This search goes through 13 single layers to find an effective electron mass of 0.56 mₑ, within 0.02 mₑ. We calculate the effective electron mass with PBEsol in FLEUR MaX-R8.1 for one crystal at a time. The crystal structures come from an earlier relaxation with PBE. Earlier calculations provide the following values of the minimum direct gap for the candidates.

```
candidate  minimum direct gap (eV)
BiI3                           2.7
ZrSe2                          1.1
PtS2                           1.8
ZrTiPtS6                       1.2
HfS2                           2.0
Bi2Te3                         1.2
AsI3                           2.3
CdF2                           3.8
Sb2Te3                         0.9
ScSnSbTe4                      0.6
GaN                            2.5
YSnSbTe4                       0.6
ZnCdBr4                        3.2
```

Earlier results for single layers guide the search. In these crystals, the effective electron mass is mostly larger when the minimum direct gap is larger.

A first calculation for Sb2Te3 yields 0.09 mₑ. Too low, so we pick a crystal with a larger minimum direct gap, namely AsI3 at 2.3 eV. It yields 0.45 mₑ. The last two points, on a straight line, place the target near a minimum direct gap of 2.7 eV. We choose BiI3, whose minimum direct gap of 2.7 eV comes closest, and obtain 0.51 mₑ. From a straight line through the last two results, the target corresponds to a minimum direct gap of about 3.0 eV. Of the crystals left, ZnCdBr4 (3.2 eV) fits best and returns 0.34 mₑ. The value for ZnCdBr4 moves the wrong way. Clearly the minimum direct gap is not all that counts. A larger minimum direct gap should raise the value, so we try CdF2 (3.8 eV) and find 0.56 mₑ. That matches the target of 0.56 mₑ, and the search stops after five runs.